The pressure is sought at which NaLiAs2F12 (R-3m) has a band gap of 4.67 eV, within 0.02 eV, using calculations with PBEsol in GPAW 26.7.0. The geometries come from an earlier relaxation with PBE. Calculations are available only at 0, 1.5, 3, 4.5 and 6 GPa.

Starting at 0 GPa, the result is 4.62 eV.
The value from the first run, made at an extreme setting, lies below the target. With the search thus confined to one side, 3 GPa follows and gives 4.78 eV.
A straight line through the last two runs reaches the target at about 0.9 GPa. The nearest available setting, 1.5 GPa, gives 4.70 eV.
The target of 4.67 eV lies between the results for the neighbouring settings 0 GPa and 1.5 GPa, yet neither comes within the tolerance. The closer is 1.5 GPa, with 4.70 eV, and a straight line between the two results reaches the target at about 0.9 GPa.

The table below summarizes every run, arranged in the sequence in which it was performed.

| pressure (GPa) | band gap (eV) |
|---|---|
| 0 | 4.62 |
| 3 | 4.78 |
| 1.5 | 4.70 |